This entry searches 13 crystals that contain selenium for one with a band gap of 0.73 eV, within 0.10 eV. Candidates are calculated one by one with LDA in Elk. Relaxation of the structures was done earlier, with PBEsol.

For every candidate, the mean atomic mass is already known. It is listed below.

```
candidate     structure  mean atomic mass (u)
MgSe        zinc blende                 51.64
BeCd2Te2Se         P3m1                 94.67
NaInSe2            R-3m                 73.94
MgSe           wurtzite                 51.64
ZnCdTeSe           P3m1                 96.09
GeSe           wurtzite                 75.80
HgSe           P6_3/mmc                139.78
InPbSe2          P4/mmm                119.99
ZnCdHgSe3          P3m1                102.55
HgPbTeSe            R3m                153.59
Mg2SeS           P4/mmm                 39.91
Y4As2Se3          P-6m2                 82.49
CdSe           wurtzite                 95.69
```

For crystals that contain selenium, earlier results indicate that the band gap is mostly smaller where the mean atomic mass is higher. The search uses this to decide which candidate to try.

The first candidate is HgPbTeSe. Its band gap is 0.00 eV.

Below the target. A lower mean atomic mass is needed, so InPbSe2 comes next, with 119.99 u. Its result is 0.00 eV.

Too low. Next is a crystal with a lower mean atomic mass, BeCd2Te2Se at 94.67 u. Result: 0.45 eV.

By a straight line through the two latest results, the target lies near a mean atomic mass of 78.92 u. GeSe is closest among the rest, at 75.80 u, and gives 0.52 eV.

That is too low. So the next candidate has a lower mean atomic mass: NaInSe2, with 73.94 u. It gives 0.90 eV.

The search ended without a match after five runs. The results so far and the search rule place the wanted mean atomic mass between 73.94 u and 75.80 u. None of the untried candidates falls in that range. The closest result was that of NaInSe2, with 0.90 eV.